Selection of a crystal with a target minimum direct gap from films with (100) faces

The aim is to identify which of 10 films with (100) faces has a minimum direct gap of 0.71 eV within 0.10 eV. Candidates are calculated one after another with PBEsol in VASP. The following table lists the mean nearest-neighbour distance of every candidate, as known from earlier calculations.

```
candidate,crystal structure,film,mean nearest-neighbour distance (Å)
HfO2(100),rutile,9.6 Å,1.9946
Mg4CdS5(100),I-4m2,6.0 Å,2.4035
AlGaInBiSb4(100),I-4,6.4 Å,2.7034
Mg2HgTe2Se(100),Imm2,4.5 Å,2.6505
Ca4Bi2O(100),I4/mmm,4.7 Å,2.6385
CdHgS2(100),Pmn2_1,6.2 Å,2.4677
SrHf2PbO6(100),I-42m,11.4 Å,2.1146
YTaO4(100),P2_1,10.2 Å,2.0001
Te8S(100),C2,14.7 Å,2.7292
Sn4PbTe4Se(100),I4/mmm,8.8 Å,2.9396
```

Candidates are selected using a trend found in earlier results for films with (100) faces: those with a larger mean nearest-neighbour distance mostly have a smaller minimum direct gap.

A first calculation is made for Sn4PbTe4Se(100), yielding 0.31 eV. This result is below the target, so a crystal with a smaller mean nearest-neighbour distance is taken next: Te8S(100), whose mean nearest-neighbour distance is 2.7292 Å. It gives 0.50 eV. Drawing a straight line through the last two points, the target should sit near a mean nearest-neighbour distance of 2.4967 Å. CdHgS2(100) is nearest among those left, with 2.4677 Å, and comes out at 1.67 eV. From the last two results, a linear estimate points to a mean nearest-neighbour distance of roughly 2.6823 Å. Among those left, AlGaInBiSb4(100) is closest with 2.7034 Å. It returns 0.66 eV. The target is thereby met within the tolerance, and this crystal is taken as the one looked for.